It is to be found which of 15 crystals that contain tin reaches a density of 5.02 g/cm³ to within 0.20 g/cm³. For this, LDA+U calculations in SIESTA are run on one candidate at a time. Each candidate is listed below with its mean atomic mass, which was known beforehand.

```
candidate   structure  mean atomic mass (u)
Li8SiSnO8        Amm2                  18.4
Ti3SnO8          Immm                  32.5
ZrSnO4       I4_1/amd                  45.7
LiTiSnSbO6         R3                  39.1
Li8GeSnO8        Amm2                  20.8
TiSnPb2O6       Fm-3m                  67.7
TiSi2SnO8        Pmmm                  29.2
SnO2           rutile                  50.2
Ba3ZrSn2O9       Cmmm                  59.0
Ba2TiSnO6       Fm-3m                  53.7
SrTiSnPbO6       Pmmm                  55.7
GeSnO4           Cmmm                  42.6
Ba2TiSnO6      P4/mmm                  53.7
SnSiO4         P6_3mc                  35.1
SrTi2SnO6      P4/mmm                  39.8
```

Earlier results for crystals that contain tin show that those with a higher mean atomic mass mostly have a higher density. This trend is used to guide the choice of candidates.

1. A first calculation was made for Ba2TiSnO6 (P4/mmm), giving 6.78 g/cm³.
2. Since the result was too high, LiTiSnSbO6 was chosen next for its lower mean atomic mass of 39.1 u. A value of 5.63 g/cm³ was obtained.
3. A linear estimate from the last two results places the target near a mean atomic mass of 31.4 u. The closest remaining candidate is Ti3SnO8, at 32.5 u, for which 4.99 g/cm³ was obtained.

With this result, the crystal sought is identified, and the search is stopped.